The target is a surface energy of 0.233 J/m², with a tolerance of 0.009 J/m². We compute candidates from 9 films that contain sulfur one after the other, using PBE in SIESTA 5.4.2.

The following table gives the mean nearest-neighbour distance of the candidates, as obtained in earlier calculations.

```json
[
  {"candidate": "NaS(10-10)", "crystal structure": "P-62m", "film": "11.0 Å", "mean nearest-neighbour distance (Å)": 2.49},
  {"candidate": "BaAg2S2(11-20)", "crystal structure": "P-3m1", "film": "4.4 Å", "mean nearest-neighbour distance (Å)": 2.62},
  {"candidate": "LiCuS(11-20)", "crystal structure": "P6_3/mmc", "film": "9.7 Å", "mean nearest-neighbour distance (Å)": 2.33},
  {"candidate": "ZnCdSeS(11-20)", "crystal structure": "P3m1", "film": "6.2 Å", "mean nearest-neighbour distance (Å)": 2.41},
  {"candidate": "Cd2SeS(11-20)", "crystal structure": "R-3m", "film": "4.0 Å", "mean nearest-neighbour distance (Å)": 2.55},
  {"candidate": "Pb2SeS(100)", "crystal structure": "Pmmn", "film": "4.3 Å", "mean nearest-neighbour distance (Å)": 2.79},
  {"candidate": "TiS2(001)", "crystal structure": "Fd-3m", "film": "7.2 Å", "mean nearest-neighbour distance (Å)": 2.35},
  {"candidate": "Bi2SO2(101)", "crystal structure": "I4/mmm", "film": "11.1 Å", "mean nearest-neighbour distance (Å)": 2.38},
  {"candidate": "NiS(11-20)", "crystal structure": "NiAs type", "film": "5.1 Å", "mean nearest-neighbour distance (Å)": 2.25}
]
```

Among films that contain sulfur, a larger mean nearest-neighbour distance has mostly gone together with a lower surface energy in earlier results, and the search makes use of this.

1. For NaS(10-10), the first candidate, we obtain a surface energy of 0.477 J/m².
2. Since the result is too high, we go to a larger mean nearest-neighbour distance: Pb2SeS(100), at 2.79 Å, gives 0.227 J/m².

The result lies within the tolerance. We take this crystal as the answer and end the search.